At which biaxial strain in the (001) plane does the volume per atom of BaHg (CsCl type) come to 37.707 Å³? The tolerance is 0.070 Å³. Runs are done with PET-OMat-S in UPET. The available settings are -1, 0, +1 and +2 %. No others can be run.

At -1 %, the first calculation gives 37.205 Å³. The value so far is too low. It is known that stretching a crystal usually gives it more volume. So the next setting is +1 %. It gives 38.152 Å³.

Drawing a straight line through the two latest runs points to about +0.1 %. So the next run is at 0 %, which gives 37.674 Å³. This is within the tolerance. The search ends here.